The task is to find which of 12 crystals of space group P-3m1 has a minimum direct gap of 0.498 eV, within 0.060 eV. The minimum direct gap is calculated with LDA (VWN) in FLEUR MaX-R8.1, one candidate at a time. The geometry of each crystal comes from an earlier relaxation with PBEsol, which is a different method from the one used here. The mean atomic mass is already known for all candidates. It is listed in the following table.

\begin{tabular}{lr}
\hline
candidate & mean atomic mass (u) \\
\hline
AlInCu2O4 & 42 \\
Li2AuCl3 & 53 \\
Sc2InN3 & 41 \\
Sc2GaN3 & 34 \\
Pb3TeSe2 & 151 \\
ScAlCu2O4 & 33 \\
CdPb2Te2S & 136 \\
Sc2AlN3 & 26 \\
GaIn2N3 & 57 \\
Mg3As2 & 45 \\
Ca3Sb2 & 73 \\
Na2CuCl3 & 36 \\
\hline
\end{tabular}

For crystals of space group P-3m1, previous results indicate that the mean atomic mass and the minimum direct gap tend to move in opposite directions, those with a higher mean atomic mass mostly having a smaller minimum direct gap. We use this to pick candidates.

Starting with ScAlCu2O4, we find a minimum direct gap of 2.177 eV. Since the value is too high, the next candidate is CdPb2Te2S, with a higher mean atomic mass of 136 u. Its result is 0.605 eV. A straight line through the last two points meets the target at a mean atomic mass of about 143 u. The nearest candidate left, Pb3TeSe2 with 151 u, gives 0.320 eV. At this point the search ends without a match. The results so far, together with the rule that guided the search, indicate that the crystal we want should have a mean atomic mass between 136 u and 151 u. None of the untried candidates falls in that range. The closest result came from CdPb2Te2S, at 0.605 eV.